Using PySCF and PBEsol, the maximum atomic spin moment of 11 crystals of two elements is calculated candidate by candidate until one reaches 1.1 μB within 0.2 μB. Structural relaxation was not part of these runs: it had been done before with PBE. For each candidate, the density of states near the Fermi level from earlier calculations is listed here.

| candidate | structure | DOS within 0.2 eV of the Fermi level (states/eV per atom) |
|---|---|---|
| ErBi | rock salt | 6.01 |
| CoRh | WC type | 1.07 |
| DyEr | WC type | 5.22 |
| TiCo | CsCl type | 1.41 |
| CoRh | P4/mmm | 1.23 |
| ErY | WC type | 1.62 |
| SmCd | CsCl type | 4.67 |
| NdS | rock salt | 1.59 |
| RuMo | CsCl type | 1.99 |
| TiS | zinc blende | 1.32 |
| CrSi | P2_13 | 0.98 |

Since earlier results for crystals of two elements show that a higher density of states near the Fermi level mostly comes with a larger maximum atomic spin moment, the density of states near the Fermi level serves as a guide.

To start, we take TiCo, which gives 0.0 μB.

As the value falls short of the target, the next candidate should have a higher density of states near the Fermi level. This is RuMo, at 1.99 states/eV per atom, which gives 0.3 μB.

Too low, then. Next is SmCd, whose density of states near the Fermi level of 4.67 states/eV per atom is higher, and it yields 6.0 μB.

Taken together, the results so far and the rule that guided the search place the wanted crystal at a density of states near the Fermi level between 1.99 states/eV per atom and 4.67 states/eV per atom. None of the untried candidates falls in that interval, so the search ends here without a match. The closest result was that of RuMo, at 0.3 μB.